## Search for the pressure that sets the band gap of GaInAsP (Pmm2)

This section searches for the pressure that gives GaInAsP (Pmm2) a band gap of 1.490 eV, with a tolerance of 0.008 eV. All runs use QSGW, as implemented in VASP. Before these calculations, all structures had been relaxed with HSE06. Calculations are available only at 0, 0.5, 1 and 2 GPa.

The search begins at 2 GPa, with a result of 1.639 eV. The value from the first run, at the end of the range, is too high. The search therefore continues on the one remaining side with 1 GPa, which yields 1.567 eV.

A linear estimate from the last two runs places the target near -0.07 GPa. The closest setting that can be run is 0 GPa, and it gives 1.474 eV. The target lies between the results at 0 GPa and 1 GPa, so the next run is at 0.5 GPa, between the two. It gives 1.513 eV. Since 1.490 eV falls between the results for the neighbouring settings 0 GPa and 0.5 GPa, and neither result is within the tolerance, no setting is accepted. The closest is 0 GPa, with 1.474 eV. A straight line through both results meets the target at about 0.21 GPa.